Here we have 15 crystals of space group Cm, and we look for one with a volume per atom of 19.5 Å³, within 0.7 Å³. The volume per atom is calculated for one candidate at a time with MACE-MPA-0 in MACE. For every candidate, the mean atomic mass is known in advance:

```
candidate,mean atomic mass (u)
Ga2In4AsP5,69
Cu4Hg2GePbSe2S6,80
HfSnO4,60
Sn2TeS,99
Al4AsN3,28
Ge2Sb2Te4Se,109
Al2Ga3InAs6,69
Mg3HgO4,42
Ge3Sn,84
Ta3W3C5,105
MgGeO3,29
MgZnCdO3,42
ScAlN2,25
CdCuSeSO8,35
Si3Ge3SnC,54
```

Here is a helpful pattern from earlier results: among crystals of space group Cm, the mean atomic mass and the volume per atom mostly rise together. So we let the mean atomic mass guide our choice. For Al4AsN3, the first one we try, the volume per atom is 13.3 Å³. To bring the value up, we go to a crystal with a higher mean atomic mass: Si3Ge3SnC, at 54 u. This gives 19.7 Å³. We have found our crystal, so the search is finished.